At which biaxial strain in the (001) plane does the mean nearest-neighbour distance of Co6NiPd (Pm) reach 2.430 Å, within 0.003 Å? We answer this with PBEsol calculations in VASP. The choice is limited to -4.5, -3, -1.5 and 0 %, the only settings at which runs can be made.

The first run, at 0 %, gives 2.441 Å. So far the result is too high. We know that stretching a crystal usually moves its atoms apart, so we move to −1.5 % and get 2.430 Å. This meets the target within the tolerance, and the search ends.